The task is to find, among 8 crystals that contain phosphorus, a crystal with an effective electron mass of 0.047 mₑ, give or take 0.010 mₑ. Calculations with PBE+D3(BJ), carried out in CP2K, are made for one candidate after another. Before these calculations, the crystal structures had been relaxed with a different method, namely r2SCAN.

The table below lists, for each candidate, the band gap obtained in earlier calculations.

```
candidate      structure  band gap (eV)
PbP2H5CI3           Amm2          0.846
B3PN2               Imm2          0.863
AlGa2In3As2P4         Cm          0.681
SnP2H5CI3           Amm2          1.094
AlGaInAsP2            Cm          0.981
GeP2H5CI3           Amm2          0.984
NaSrIn3P4          P-43m          0.312
GaIn2AsP2             Cm          0.387
```

In earlier results for crystals that contain phosphorus, a larger band gap has mostly been accompanied by a larger effective electron mass. We use this trend to decide which of the candidates to examine. The first candidate is GeP2H5CI3, and its effective electron mass comes out as 0.345 mₑ. Being above the target, the result points toward a smaller band gap, so we calculate NaSrIn3P4 (0.312 eV) and find 0.048 mₑ. With that, the search is over, since this crystal matches the target within the tolerance after two runs.